The task is to find, among 12 crystals that contain carbon, a crystal whose Young's modulus is 324 GPa, to within 10 GPa. Each candidate is calculated in turn with r2SCAN+rVV10 in VASP.

The table below lists the formation energy of each candidate, taken from earlier calculations.

| candidate | formation energy (eV/atom) |
|---|---|
| CO2 (Pa-3) | −1.36 |
| GeSiC2 (P-6m2) | 0.52 |
| GeC (zinc blende) | 0.30 |
| CO2 (rutile) | −1.35 |
| CO2 (Cmce) | −1.35 |
| TiSiC2 (P-4m2) | −0.18 |
| CO2 (P4_2/mnm) | −1.35 |
| SiSnC2 (P-6m2) | 1.04 |
| HfSiC2 (P-4m2) | −0.12 |
| ZrC (rock salt) | −1.08 |
| CO (rock salt) | 2.35 |
| SiPbC2 (P-6m2) | 1.53 |

Since earlier results for crystals that contain carbon show that a higher formation energy mostly goes with a higher Young's modulus, we can use the formation energy to guide the choice.

The search starts with CO2 (Cmce), which gives 17 GPa.

That is too low, so the next candidate should have a higher formation energy: SiPbC2, at 1.53 eV/atom. It gives 69 GPa.

As the value falls short of the target, a crystal with a higher formation energy is chosen next. This is CO, at 2.35 eV/atom, and the result is 318 GPa.

Since the result lies within the tolerance of the target, this is the crystal we were searching for.